Step by step: matching a target maximum zone-centre phonon frequency without LO shift among crystals that contain gallium

Among 9 crystals that contain gallium, we look for one whose maximum zone-centre phonon frequency without LO shift comes to 383.9 cm⁻¹, allowing 20.0 cm⁻¹ either way. We calculate the maximum zone-centre phonon frequency without LO shift with MACE-MPA-0 in MACE 0.3.16, one crystal at a time.

The following table gives one value per candidate: its mean nearest-neighbour distance, as found in earlier calculations.

| candidate | structure | mean nearest-neighbour distance (Å) |
|---|---|---|
| YSc3GaN5 | I4mm | 2.16 |
| LiGa2Pt | Heusler | 2.66 |
| Al3GaIn2Sb6 | Cm | 2.71 |
| MgAlGa3CdS8 | R3m | 2.45 |
| GaFeNiPt | F-43m | 2.61 |
| CsGaSeO | Pmm2 | 2.32 |
| ZnGa2GeO6 | I4/m | 1.90 |
| GaIn3As2N2 | P3m1 | 2.29 |
| Al2GaInO6 | P-3m1 | 1.93 |

Let us use what is already known about crystals that contain gallium. For these crystals, earlier results show that a larger mean nearest-neighbour distance mostly comes with a lower maximum zone-centre phonon frequency without LO shift, and this helps us decide which candidate to try.

To begin, we calculate GaIn3As2N2 and obtain a maximum zone-centre phonon frequency without LO shift of 506.4 cm⁻¹. Since the value exceeds the target, the next candidate should have a larger mean nearest-neighbour distance. The calculation for MgAlGa3CdS8, whose mean nearest-neighbour distance is 2.45 Å, gives 380.1 cm⁻¹. We can stop here: this crystal meets the target of 383.9 cm⁻¹.